## Biaxial strain in the (111) plane required for a target lattice thermal conductivity at 300 K in SrS (rock salt)

The question is which biaxial strain in the (111) plane brings the lattice thermal conductivity at 300 K of SrS (rock salt) to 10.09 W/(m K), with a tolerance of 0.30 W/(m K). It is answered with PET-MAD-S 1.6+D3(BJ) calculations in UPET. Only the following settings can be computed: 0, +1.5, +3 and +4.5 %.

Starting at 0 %, the result is 14.70 W/(m K).

The first run used the setting at one end of the range. Its value was too high. Only settings on one side are left, so +1.5 % is next. It gives 12.69 W/(m K).

A linear estimate based on the last two runs gives roughly +3.4 %. The next run uses +3 %, nearest to that, and yields 9.98 W/(m K).

The value falls inside the tolerance, which ends the search.